# Determination of the pressure that yields a prescribed volume per atom in TiAl (P4/mmm)

The pressure at which the volume per atom of TiAl (P4/mmm) reaches 15.2 Å³, within 0.1 Å³, is sought here by calculations with PET-OMat-S in UPET 0.3.1. The settings considered here are restricted to 0, 2, 4, 6 and 8 GPa.

An initial run is made at 0 GPa and results in 16.2 Å³. It is known that pressure lowers the volume per atom. With the current value too high, the calculation was therefore repeated at 2 GPa, which yielded 16.0 Å³. From a straight line through the two most recent results, the target is expected at about 10.0 GPa. The run is made at 8 GPa, the nearest available setting, and gives 15.2 Å³. This lies within the tolerance, and the search was concluded after three runs.